Finding the biaxial strain in the (0001) plane at which Al2Se3 (R3) has the desired minimum direct gap

For Al2Se3 (R3), the biaxial strain in the (0001) plane is sought at which the minimum direct gap equals 1.483 eV to within 0.010 eV. The calculations use r2SCAN in GPAW. The available settings are limited to 0, +0.75, +1.5 and +2.25 %, and no runs can be made at other values.

A first run is made at 0 %. It gives 1.694 eV.

The first value, obtained at the extreme setting, exceeds the target. Only one side is left open, and the next run, with +1.5 %, gives 1.551 eV.

A straight line through the last two runs reaches the target at about +2.21 %. The nearest setting available is +2.25 %, which gives 1.477 eV.

Since this is within the tolerance, the search is closed, having taken three runs in total.

A summary of the runs, in the sequence in which they were made, is given below.

\begin{tabular}{lr}
\hline
strain (\%) & minimum direct gap (eV) \\
\hline
0 & 1.694 \\
1.5 & 1.551 \\
2.25 & 1.477 \\
\hline
\end{tabular}